Using PBE in the unnamed plane-wave code, we work through 14 crystals that contain gallium, one at a time, in search of a longitudinal speed of sound of 5.72 km/s within 0.20 km/s. The following table shows the volume per atom of each candidate, taken from earlier calculations.

\begin{tabular}{lrr}
\hline
candidate & structure & volume per atom (Å³) \\
\hline
Al3GaIn4O12 & R3 & 10.779 \\
Sc3Ga5N8 & P3m1 & 12.835 \\
GaIn2N3 & Cm & 14.529 \\
YGa3 & Cu3Au type & 19.616 \\
Ga2HgSe4 & I-4 & 27.121 \\
GaIn2Sb2P & P3m1 & 30.892 \\
Al2Ga3InN6 & C2/m & 9.903 \\
GaAlAs2 & P-4m2 & 23.606 \\
ScAlGa2O6 & R3 & 10.148 \\
AlGa4P5 & I-4m2 & 20.875 \\
Sc3GaN4 & I4/mmm & 11.143 \\
GaInAs2 & Amm2 & 26.552 \\
GaInAsN & I2\_12\_12\_1 & 19.413 \\
ZnAlGaSe4 & I-4 & 24.955 \\
\hline
\end{tabular}

Among crystals that contain gallium, a larger volume per atom mostly goes with a lower longitudinal speed of sound, according to earlier results. The search uses this to pick the next candidate.

We begin with Ga2HgSe4, which gives 3.11 km/s. The result is too low. A smaller volume per atom points to GaIn2N3, with 14.529 Å³, and the calculation gives 5.83 km/s. With this value within the tolerance, the search has found its crystal after two runs.